# Worked example: searching crystals of space group R3m for a target minimum direct gap

Our goal is a crystal with a minimum direct gap of 3.1 eV, allowing 0.2 eV either way. There are 12 crystals of space group R3m to choose from, and each calculation, done with r2SCAN in the unnamed code, covers one of them. All crystal structures were first relaxed with PBEsol, and the calculations were then done on those structures.

For every candidate the mean atomic mass is already known. Here it is:

```
candidate  mean atomic mass (u)
Ba2ClF3                   61.18
AlGa4N5                   37.59
Mg2Zn3Te5                 88.28
Cd5TeSeS3                 86.48
LaYO2F2                   49.63
AlGa4As5                  68.05
Si2GeN4                   26.40
AlGa4Sb5                  91.47
GaInAs2                   83.60
AlGa4P5                   46.07
MgZn4O5                   36.58
TiSnPb2O6                 67.70
```

To choose the next candidate, we use a trend from earlier results for crystals of space group R3m: where the mean atomic mass is higher, the minimum direct gap is mostly smaller. Starting with AlGa4As5, we get 1.2 eV. This is too low, so a crystal with a lower mean atomic mass is chosen next: AlGa4P5, with a mean atomic mass of 46.07 u. It gives 2.2 eV. Being below the target, the result points to a lower mean atomic mass. For MgZn4O5 (mean atomic mass 36.58 u), the calculation gave 1.5 eV. The result for MgZn4O5 moved away from the target, against the rule of thumb. So the mean atomic mass is not all that counts here. Since the result is too low, Si2GeN4 comes next. Its mean atomic mass of 26.40 u is lower. The calculation gives 3.2 eV. This crystal fits the target, and the search is done.